The pressure needed for a set minimum direct gap of ZrO2 (P2_1/c)

Search over pressure for ZrO2 (P2_1/c), target minimum direct gap 5.72 eV within 0.03 eV, using HSE06@PBE in GPAW 26.7.0. Relaxation of the structures was done earlier, with PBEsol. Choice of setting is restricted to 0, 4, 8, 12 and 16 GPa.

At 16 GPa the result is 6.26 eV. With the first run at an end of the range and its value too high, only one direction is left. Running 8 GPa gives 6.10 eV. Not yet there, so further on to 4 GPa: 5.78 eV. Right direction, not far enough. Next 0 GPa: 5.63 eV. No match. The target of 5.72 eV sits between the results for the adjacent settings 0 GPa and 4 GPa, both outside tolerance. 4 GPa is closest with 5.78 eV. A straight line between the two results meets the target at roughly 2.4 GPa.

The runs are collected in the table below, earliest first.

| pressure (GPa) | minimum direct gap (eV) |
|---|---|
| 16 | 6.26 |
| 8 | 6.10 |
| 4 | 5.78 |
| 0 | 5.63 |